Goal: a volume per atom of 12.911 Å³ for YScGa4N6 (Cm), within 0.030 Å³, by varying the biaxial strain in the (001) plane. All runs use PBE in Quantum ESPRESSO. The available settings are -2.4, -1.2, 0, +1.2 and +2.4 %. Runs at other settings are not possible.

The search starts at 0 % with a result of 13.098 Å³. So far the value is too high. Given that stretching a crystal usually gives it more volume, −1.2 % is run next and produces 12.930 Å³. With this result inside the tolerance, the search for 12.911 Å³ is complete.